This section searches 9 sheets that contain sulfur for an electron affinity of 4.47 eV within 0.07 eV, calculating one candidate after another with PBE+D3 in CP2K. All calculations use structures previously relaxed with PBE+D3(BJ). Values of band gap for the candidates, from earlier calculations:

<table>
<tr><th>candidate</th><th>form</th><th>band gap (eV)</th></tr>
<tr><td>Ga2SeS</td><td>single layer</td><td>2.19</td></tr>
<tr><td>SnSeS</td><td>3 layers</td><td>0.80</td></tr>
<tr><td>GaS</td><td>parallel, S over S</td><td>2.22</td></tr>
<tr><td>SnS2</td><td>single layer</td><td>1.55</td></tr>
<tr><td>SiS2</td><td>single layer</td><td>3.26</td></tr>
<tr><td>In2S3</td><td>single layer</td><td>1.08</td></tr>
<tr><td>CaBiS2F</td><td>single layer</td><td>0.72</td></tr>
<tr><td>As2S3</td><td>2 layers</td><td>1.73</td></tr>
<tr><td>GaInS2</td><td>2 layers</td><td>1.52</td></tr>
</table>

In earlier results for sheets that contain sulfur, the electron affinity mostly falls as the band gap rises: a larger band gap goes with a smaller electron affinity. The candidates are chosen accordingly.

In2S3 is calculated first. Its electron affinity is 5.83 eV. The value is above the target, which calls for a larger band gap. GaS, at 2.22 eV, gives 3.89 eV. From a straight line through the two latest results, the band gap sought is about 1.88 eV, so As2S3, whose band gap of 1.73 eV is nearest among those remaining, is calculated next. It gives 3.73 eV. The result for As2S3 runs counter to the expected trend and moves away from the target, which shows that more than the band gap is involved. Further candidates are calculated. Since the value lies below the target, GaInS2 is chosen for its smaller band gap of 1.52 eV. It yields 4.49 eV. This is the crystal sought. The search is complete after four runs.